### Which of the crystals of space group Im-3m has the wanted density

So here's the problem: of 16 crystals of space group Im-3m, which one has a density of 7.16 g/cm³, to within 0.40 g/cm³? We'll compute the density one candidate at a time, with PBE in VASP 6.6.1.

We start with the mean atomic mass, which is known for all of them.

```
candidate,mean atomic mass (u)
Nb4Ga,88
Cd4S,96
Al4In,45
Os4C,155
SnO3,42
B7I,25
Ti4H,38
As4Te3,97
KSc3Si4,36
Sr4La,98
W3Si,145
YAs4,78
Sc4Mo,55
AlCo3,51
Hf4N,146
Ca3As,49
```

The choice is guided by earlier results for crystals of space group Im-3m, in which a higher mean atomic mass mostly came with a higher density.

Let's begin with B7I. Its density is 4.30 g/cm³.

The value is below the target, so we move to AlCo3, with its higher mean atomic mass of 51 u. It gives 6.38 g/cm³.

If we draw a straight line through the last two points, the target sits at a mean atomic mass near 61 u. The closest remaining candidate is Sc4Mo, at 55 u, which gives 3.55 g/cm³.

Against what the rule of thumb suggests, Sc4Mo takes us further from the target, which shows the mean atomic mass isn't the whole story. Since that's too low, we look for a higher mean atomic mass. For Nb4Ga the mean atomic mass is 88 u, and the result is 7.05 g/cm³.

Since the result is within the tolerance of the target value, this is the crystal we wanted.